The goal is a mean nearest-neighbour distance of 2.814 Å for Ag (P6_3/mmc), give or take 0.002 Å. The question is what pressure gets there. We use PBEsol calculations in the unnamed code to find out. Runs were possible at a fixed set of settings only. These were 0, 2.5, 5 and 7.5 GPa.

The search begins at 5 GPa, with a result of 2.829 Å. The current value is too high. Here the physics helps, since pressure usually brings the atoms closer together. The next setting is therefore 7.5 GPa. It gives 2.815 Å. That meets the target of 2.814 Å, so the search is over.